# Tuning the density of YAlO3 (cubic perovskite) by pressure

The question is at which pressure the density of YAlO3 (cubic perovskite) reaches 5.856 g/cm³, within 0.020 g/cm³. Calculations with r2SCAN in VASP 6.6.1 answer it. Runs are available only at the following settings: 0, 5, 10, 15 and 20 GPa.

The first run, at 0 GPa, gives 5.461 g/cm³. The value so far is too low. It is known that pressure raises the density. The next setting is chosen on the side this points to. That setting is 10 GPa. It gives 5.689 g/cm³. Drawing a straight line through the last two results gives about 17.3 GPa. The closest setting available is 15 GPa. It yields 5.793 g/cm³. By a linear estimate, the target lies near 18.0 GPa. The next run uses 20 GPa, which is nearest. It gives 5.893 g/cm³. The settings 15 GPa and 20 GPa are neighbours among those available. The target of 5.856 g/cm³ lies between their results. Neither result is within the tolerance. The closer of the two is 20 GPa, with 5.893 g/cm³. A straight line between the two results reaches the target at about 18.1 GPa.